This search covers 10 films that contain boron. The target is an electron affinity of 2.803 eV, with a tolerance of 0.040 eV, and I calculate the candidates singly with r2SCAN in VASP.

For each candidate, the band gap from earlier calculations is listed below.

\begin{tabular}{lrrr}
\hline
candidate & crystal structure & film & band gap (eV) \\
\hline
BN(110) & zinc blende & 3.8 Å & 1.07 \\
GaB2As3(100) & Imm2 & 3.6 Å & 1.66 \\
Ga2BSbAs2(11-20) & P3m1 & 9.7 Å & 0.84 \\
Ga2BAs3(11-20) & P3m1 & 3.9 Å & 1.94 \\
AlInBSb3(010) & Cm & 8.3 Å & 0.51 \\
AlB3P2N2(010) & Cm & 7.6 Å & 1.05 \\
Al2InBP4(11-20) & P3m1 & 5.6 Å & 0.59 \\
BAs(110) & zinc blende & 6.8 Å & 0.73 \\
Al2B3As5(100) & C2 & 12.4 Å & 1.04 \\
TlBS3(010) & P2\_1/c & 17.6 Å & 2.14 \\
\hline
\end{tabular}

For films that contain boron, the electron affinity is mostly smaller where the band gap is larger, according to earlier results. This guided my choice.

Starting with Ga2BSbAs2(11-20), I get 4.161 eV for the electron affinity. The value is above the target. I therefore chose Ga2BAs3(11-20), with its larger band gap of 1.94 eV, and got 3.736 eV. Since the result is too high, I moved to TlBS3(010), whose band gap is larger at 2.14 eV. The result is 2.780 eV. This crystal is the one that matches the target of 2.803 eV, so the search is complete.